**Selecting from crystals that contain zirconium by density of states near the Fermi level**

The task is to find, among 14 crystals that contain zirconium, a crystal whose density of states near the Fermi level is 0.9 states/eV per atom, with a tolerance of 0.1 states/eV per atom. Each candidate is calculated in turn using PBEsol in GPAW.

Each candidate's mean nearest-neighbour distance, known from earlier work of this kind, is given in the table that follows.

\begin{tabular}{lr}
\hline
candidate & mean nearest-neighbour distance (Å) \\
\hline
LiZr (P4/nmm) & 3.01 \\
Zr3Ag (Cu3Au type) & 3.07 \\
ZrMoC2 (P4/mmm) & 2.23 \\
Zr6FeTe2 (P-62m) & 2.78 \\
ZrSiSnC (Pmm2) & 2.17 \\
ZrV2SnH2 (Pmm2) & 2.03 \\
ZrNbC2 (Pmmn) & 2.24 \\
Zr2HfN3 (P-3m1) & 2.25 \\
Zr3MoN4 (P-6m2) & 2.22 \\
Ba3Zr3Sn2C2 (P-4m2) & 2.61 \\
ZrNi2PtSi4 (Pm) & 2.35 \\
ZrTi2VSi4 (Cmmm) & 2.57 \\
MgZrZnRu (F-43m) & 2.77 \\
ZrHfC2 (I4\_1/amd) & 2.31 \\
\hline
\end{tabular}

Within crystals that contain zirconium, earlier calculations suggest that a larger mean nearest-neighbour distance usually comes with a higher density of states near the Fermi level. That tendency guides which candidate is tried next. First, Zr3MoN4 is calculated, giving 0.6 states/eV per atom. The result is below the target. We therefore move to a larger mean nearest-neighbour distance and take ZrTi2VSi4 (2.57 Å), which gives 0.6 states/eV per atom. Since the value falls short of the target, the next candidate should have a larger mean nearest-neighbour distance. This is LiZr, at 3.01 Å, which yields 0.9 states/eV per atom. The result fits the target, so this is the crystal in question. In all, three runs were made.